This search looked for the pressure that brought the density of NiCuPdSn (F-43m) to 10.68 g/cm³, within 0.02 g/cm³, using PET-OMAD-S calculations in UPET. Only 0, 2.5, 5 and 7.5 GPa were available as settings for the runs.

At 0 GPa, the first result was 10.23 g/cm³. The last value was too low. The next setting, 5 GPa, was taken from the side indicated by the fact that pressure raises the density, and the run gave 10.53 g/cm³. A straight line through the last two runs reached the target at about 7.5 GPa. The nearest available setting was 7.5 GPa, which gave 10.67 g/cm³. Since this lay within the tolerance, the search was complete.